# Adjusting pressure to reach a target density for Y2MgO4 (I4/mmm)

This search looks for the pressure at which the density of Y2MgO4 (I4/mmm) equals 5.341 g/cm³ within 0.010 g/cm³. Each run is an r2SCAN calculation in VASP. In this workflow I am limited to the settings 0, 2, 4 and 8 GPa.

The run at 0 GPa comes first and gives 5.305 g/cm³. The value so far is too low. Since pressure raises the density, I moved to 4 GPa, which gave 5.429 g/cm³. A straight line through the last two runs reaches the target at about 1.2 GPa. The nearest available setting is 2 GPa, which gives 5.368 g/cm³. Between the neighbouring settings 0 GPa and 2 GPa the result passes 5.341 g/cm³, but it lands within the tolerance at neither. The nearest result is 5.368 g/cm³, at 2 GPa. A straight-line estimate places the target at about 1.1 GPa.

All runs described so far are summarized below, listed in the order they were made.

```
pressure (GPa)  density (g/cm³)
0                         5.305
4                         5.429
2                         5.368
```